## Finding the biaxial strain in the (001) plane at which B2PN (P-4m2) reaches the wanted basal-plane lattice thermal conductivity at 300 K

The question is at which biaxial strain in the (001) plane the basal-plane lattice thermal conductivity at 300 K of B2PN (P-4m2) reaches 57.0 W/(m K), within 3.0 W/(m K). I answer it with PET-OMat-S calculations in UPET. I can run the calculations at 0, +0.8, +1.6 and +2.4 % and at no other settings.

Starting at 0 %, I get a value of 98.9 W/(m K). The first run was made at an extreme of the available settings, and the value obtained was too high. Only the settings on one side therefore remain, and +0.8 % is taken next. It gives 76.3 W/(m K). From the last two runs, a linear estimate gives about +1.48 %. The nearest available setting is +1.6 %, and there I get 55.8 W/(m K). This meets the target 57.0 W/(m K) within the tolerance, so no further runs are needed.